This part of the report searches for the pressure that gives WSi2 (I4/mmm) a lattice parameter a of 3.166 Å, within 0.002 Å, based on calculations with CHGNet 0.3.0 in the chgnet package. Only the settings 0, 1.5, 3, 4.5 and 6 GPa were available for the runs.

The search begins at 4.5 GPa, where the result is 3.183 Å. It is known that pressure usually shortens the lattice parameters. As the current value was too high, this pointed towards 6 GPa, and that run returned 3.167 Å. This is close enough to the target of 3.166 Å, so the search ended after two runs.